The task is to find the pressure at which ZrTe2 (CdI2 type) has a basal-plane product of resistivity and mean free path of 16.0 ×10⁻¹⁶ Ω m², within 0.3 ×10⁻¹⁶ Ω m², using PBE+D3(BJ) calculations in VASP. The search is confined to 0, 2, 4 and 6 GPa, as these are the only settings at which runs can be made.

The first run, at 0 GPa, gives 22.0 ×10⁻¹⁶ Ω m². With the first run at a limit of the range and its value too high, the remaining candidates all lie on one side. Trying 4 GPa next gives 16.9 ×10⁻¹⁶ Ω m². The last step went the right way but not far enough, so the next run goes further, to 6 GPa. It gives 15.8 ×10⁻¹⁶ Ω m². This lands close enough to the target of 16.0 ×10⁻¹⁶ Ω m², and the search stops there.

Here are all of those runs side by side, in the order in which they were carried out.

```
pressure (GPa),basal-plane product of resistivity and mean free path (×10⁻¹⁶ Ω m²)
0,22.0
4,16.9
6,15.8
```